Matching a wanted transverse speed of sound within crystals of three elements: a computational search

Which of 8 crystals of three elements has a transverse speed of sound of 3.33 km/s, within 0.09 km/s? We calculate the transverse speed of sound one candidate at a time with r2SCAN in the unnamed plane-wave code.

Earlier calculations provide the following volumes per atom for the candidates.

| candidate | structure | volume per atom (Å³) |
|---|---|---|
| WPN | P3m1 | 12.306 |
| Hf2Nb4C3 | C2/m | 14.769 |
| AgSbO3 | Fd-3m | 13.601 |
| Ta3NbC4 | I4/mmm | 11.143 |
| Mg2NbO3 | P-3m1 | 9.711 |
| ScInTe2 | R-3m | 30.839 |
| Ti6AlNi | Pm-3 | 15.697 |
| TiNbN2 | P-3m1 | 10.088 |

For crystals of three elements, earlier results suggest that the transverse speed of sound is mostly lower where the volume per atom is larger, and the search follows this trend. Our first calculation, for ScInTe2, yields 2.02 km/s. Since the value falls short, we try Ti6AlNi, whose volume per atom is smaller at 15.697 Å³. It gives 2.63 km/s. The value is too low, and Ta3NbC4, having a smaller volume per atom of 11.143 Å³, is therefore examined. It gives 4.26 km/s. By a linear estimate the target lies at a volume per atom of about 13.741 Å³. AgSbO3 (13.601 Å³) is the nearest candidate left and gives 3.31 km/s. The search ends here, since this crystal is the one that matches 3.33 km/s.